The question addressed here is what biaxial strain in the (0001) plane gives SiGe3Pb2 (P3m1) a volume per atom of 30.249 Å³, to within 0.060 Å³. Each step is a calculation with PET-OMat-S, carried out in UPET. The available settings are limited to 0, +1, +2 and +3 %.

The first run, at 0 %, gives 29.390 Å³.

The current value is too low, and stretching a crystal usually gives it more volume. The search therefore continued with +2 %, which produced 30.237 Å³.

The result falls within the tolerance, which completes the search.